**Finding the share of Ba replaced by Sr at which BaClF (P4/nmm) reaches a given volume per atom**

The question is at which share of Ba replaced by Sr the volume per atom of BaClF (P4/nmm) reaches 23.5 Å³, within 0.2 Å³. I answered it with SevenNet-l3i5+D3(BJ) calculations in SevenNet. Settings other than 0, 25, 50, 75 and 100 % cannot be run.

The first run, at 75 %, gives 20.8 Å³. The value lies below the target. To learn which way to go, a second run was made at 100 %, giving 19.8 Å³. From a straight line through the last two points, the target falls at about 8 %. At 0 %, the nearest setting, the result is 23.6 Å³. This meets the target of 23.5 Å³ within the tolerance, and the search stops after three runs.